The task is to find the thickness of a film with (110) faces at which the minimum direct gap of SrCaSbI (P4/mmm) reaches 0.20 eV, within 0.03 eV. Each run is a PBEsol calculation in GPAW 26.7.0. The set of permitted settings is limited to 6.6, 9.9, 13.2 and 16.5 Å.

The first run, at 6.6 Å, gives 0.81 eV. With the first run at an end of the range and its value too high, only one direction is left to explore. The workflow continues with 9.9 Å: 0.42 eV. Not far enough yet, so the search continues in the same direction to 13.2 Å, which gives 0.33 eV. The last step went the right way but not far enough. The next run goes further, to 16.5 Å, and gives 0.22 eV. This is within the tolerance of the target, and the search ends after four runs.

The complete sequence of runs, as performed, is given in the table that follows.

| thickness (Å) | minimum direct gap (eV) |
|---|---|
| 6.6 | 0.81 |
| 9.9 | 0.42 |
| 13.2 | 0.33 |
| 16.5 | 0.22 |